The question is which pressure gives BaSrTa2O6 (Amm2) a lattice parameter b of 3.15 Å, with a tolerance of 0.01 Å. PET-OMat-S calculations in UPET settle it. The available settings are 0, 4, 8 and 16 GPa. No other setting can be run.

The search begins at 0 GPa, with a result of 3.18 Å. It is known that pressure usually shortens the lattice parameters. Because the current value is too high, the next run used 8 GPa and obtained 3.12 Å.

A linear estimate puts the target at roughly 4.0 GPa, so the next run is at 4 GPa, the closest setting. It gives 3.15 Å. That result is within the tolerance, and the search stops after three runs.